**Crystals of space group I-4m2 screened by band gap**

The task is to find, among 13 crystals of space group I-4m2, one with a band gap of 0.675 eV, within 0.100 eV. Candidates are calculated one after another with vdW-DF-cx in SIESTA.

For each candidate, the volume per atom is available from earlier calculations:

\begin{tabular}{lr}
\hline
candidate & volume per atom (Å³) \\
\hline
Sc2H2C & 16.8 \\
Y2AsPSe8 & 28.6 \\
Y2AsPS8 & 24.0 \\
ZrBN2Cl & 13.7 \\
Cd2HgS3 & 25.7 \\
Ge5Sn & 25.8 \\
Ge2Sn & 27.6 \\
SiGe2 & 22.6 \\
In2H2C & 18.8 \\
AlGa2N3 & 11.3 \\
MgCd4Se5 & 28.4 \\
Ge2Pb3C & 28.0 \\
Y2AsPO8 & 12.6 \\
\hline
\end{tabular}

The choice is guided by earlier results for crystals of space group I-4m2, in which a larger volume per atom mostly goes with a smaller band gap.

Ge2Pb3C is the first candidate. Its result is 0.000 eV.

The result is too low. Going to a smaller volume per atom leads us to Cd2HgS3 (volume per atom 25.7 Å³), with a result of 0.613 eV.

This crystal meets the target within the tolerance, and no further candidates need to be checked.